### Screening crystals that contain nitrogen for a wanted elastic constant C44

Goal: find, among 11 crystals that contain nitrogen, a crystal whose elastic constant C44 is 174 GPa give or take 5 GPa. Method: PET-MAD-S 1.6, code: UPET, one crystal per run. The table below lists the formation energy of each candidate, taken from earlier calculations.

| candidate | structure | formation energy (eV/atom) |
|---|---|---|
| Ti3V2CN4 | R3m | −1.53 |
| Ta4CN2 | I4/mmm | −0.92 |
| Nb3Mo2N5 | R-3m | −0.73 |
| SrLiN | P4_2/mmc | −0.65 |
| Al3GaIn2N6 | P3m1 | −0.88 |
| Zr2W3N5 | P-6m2 | −0.85 |
| Al2PN | R3m | −0.81 |
| Al3P2N | P3m1 | −0.71 |
| Sc2Ga2InN5 | R-3m | −0.93 |
| Nb3N2 | R-3m | −1.01 |
| NbWCN | P4/mmm | −0.29 |

To pick candidates we lean on earlier results for crystals that contain nitrogen: those with a higher formation energy mostly have a lower elastic constant C44.

For Al3P2N, the first candidate, the elastic constant C44 is 53 GPa. That is too low, so next we take a crystal with a lower formation energy: Ti3V2CN4, whose formation energy is −1.53 eV/atom. It gives 189 GPa. Too high. The next candidate is Nb3N2, with a higher formation energy of −1.01 eV/atom, and it gives 74 GPa. Closing this search with no result. The formation energy we need lies between −1.53 eV/atom and −1.01 eV/atom, judging from the results and from the rule we used to choose candidates. There is no candidate left untried in that range. Our best result was 189 GPa, obtained for Ti3V2CN4.